Adjusting the biaxial strain in the (001) plane until Ge4Se3S (Pm) has the required band gap

The question is which biaxial strain in the (001) plane gives Ge4Se3S (Pm) a band gap of 0.24 eV, to within 0.02 eV. I answered it with LDA calculations in GPAW with local orbitals. The crystal structures used here were relaxed with rev-vdW-DF2 first. Runs are only available at -2.4, -1.6, -0.8 and 0 %.

At 0 % the result is 0.72 eV. The value from the first run, at the edge of the available settings, is too high. That leaves one direction only, and -0.8 % gives 0.57 eV.

A linear estimate from the last two runs points to about -2.56 %, so I ran the nearest setting, -2.4 %: 0.23 eV. This is within the tolerance, and the search is done.